Looking for a target band gap among crystals that contain gallium

We are looking for a crystal among 11 crystals that contain gallium with a band gap of 3.00 eV, give or take 0.10 eV. Each candidate is calculated in turn with revPBE+D3(BJ) in GPAW 26.7.0. We relaxed the structures with PBE first and then ran the calculations on them. For each candidate the mean atomic mass is already available:

| candidate | mean atomic mass (u) |
|---|---|
| Al2GaAs2P (P3m1) | 51 |
| AlGa4P5 (Imm2) | 46 |
| Ga2SbAs (R3m) | 84 |
| AlGa4Sb2AsP2 (Cm) | 69 |
| Ga3InAsP3 (Amm2) | 61 |
| Al4GaBN6 (Cm) | 23 |
| KGaBr3 (R3c) | 70 |
| GaIn2As2P (I-4m2) | 80 |
| Ga2In4As4PN (C222) | 79 |
| Al2GaInO6 (R3) | 33 |
| Ga2In2Sb2AsP (P1) | 90 |

Among crystals that contain gallium, a higher mean atomic mass has mostly gone together with a smaller band gap in earlier results, which helps guide the choice here. We start with Ga3InAsP3, which gives 0.44 eV. That is too low, so we pick a crystal with a lower mean atomic mass next: Al4GaBN6, whose mean atomic mass is 23 u. It gives 3.50 eV. From the last two results, a straight line suggests a mean atomic mass of about 29 u. Among the remaining crystals, Al2GaInO6 with 33 u is closest. It gives 3.03 eV. This is close enough to the target of 3.00 eV, so the search ends with this crystal after three runs.